Searching crystals of space group P-4m2 for a wanted Debye temperature

We have 12 crystals of space group P-4m2. We want one whose Debye temperature is 156.3 K, give or take 20.0 K. The Debye temperature comes from LDA calculations in CP2K, one crystal after another.

Known in advance: the mean atomic mass of each candidate. Here it is:

| candidate | mean atomic mass (u) |
|---|---|
| Al2AsP | 40.0 |
| GaInSb2 | 107.0 |
| Al3BP2N2 | 22.7 |
| GeSn2C | 80.5 |
| GaInP2 | 61.6 |
| TiSiC2 | 25.0 |
| ZrTiCo2Sb2 | 83.4 |
| Cd2TeS | 96.1 |
| In2AsP | 83.9 |
| GaInBi2 | 150.6 |
| Si5Sn3 | 62.1 |
| Ga2AsP | 61.3 |

In crystals of space group P-4m2, mean atomic mass and Debye temperature mostly move in opposite directions: a higher mean atomic mass goes with a lower Debye temperature. Earlier results show this, and we use it here. For In2AsP, the first candidate, the Debye temperature is 267.5 K. Since the result is too high, we choose a crystal with a higher mean atomic mass. This is GaInSb2, at 107.0 u. Its result is 227.7 K. From a straight line through the two most recent points, a mean atomic mass of about 148.4 u is expected to meet the target. Among those left, GaInBi2 (150.6 u) is nearest, and its result is 164.8 K. So the search ends with this crystal, close enough to 156.3 K.